### In-plane stress of Al4N3F3 (C2) as a function of biaxial strain in the (001) plane

At which biaxial strain in the (001) plane does the in-plane stress of Al4N3F3 (C2) come to −3.26 GPa, within 0.70 GPa? The question is addressed by calculations with PET-OMAD-S+D3(BJ), carried out in UPET. Because the runs were restricted to -2, -1, +1 and +2 %, intermediate settings are not considered here.

Starting at +2 %, the calculation returns 6.43 GPa.
Given that more stretching needs more tensile stress, and that the present value is too high, the setting +1 % follows. Its result is 3.40 GPa.
A straight line through the last two runs reaches the target at about −1.2 %. The nearest available setting is −1 %, which gives −3.75 GPa.
Since the target of −3.26 GPa is met within the tolerance, the search stops here.